We are looking for a crystal among 13 crystals that contain aluminium with a density of 3.32 g/cm³, give or take 0.10 g/cm³. Each candidate is calculated in turn with GFN1-xTB in tblite.

We already have the mean atomic mass for each candidate, so we list it here:

```
candidate,structure,mean atomic mass (u)
AlGa6As5N2,Cm,60.57
AlGa7As6N2,R3,62.04
AlGa2BAs4,Pm,59.62
Al3GaAs2P2,Pmm2,45.31
Al8As5P3,P2,42.71
ScAl4Ga2InP8,Pm,40.93
AlB3AsP3,P3m1,28.41
AlB4P5,Cm,22.51
AlB4As5,R3m,44.48
AlGaIn2As4,Pmm2,78.25
Al3Ga4As7,R3m,63.16
Al4AsP3,Amm2,34.47
Al3Ga4InAs8,R3m,67.13
```

Earlier results for crystals that contain aluminium show that those with a higher mean atomic mass mostly have a higher density. We use that to pick the next candidate. Our first calculation is for AlGa2BAs4. The result is 4.87 g/cm³. That is too high, so we pick a crystal with a lower mean atomic mass next: Al4AsP3, whose mean atomic mass is 34.47 u. It gives 2.67 g/cm³. A linear estimate based on the last two results lands at a mean atomic mass of about 41.90 u. The nearest remaining candidate, Al8As5P3 (42.71 u), gives 3.30 g/cm³. The result falls inside the tolerance, so this crystal is the one we were after.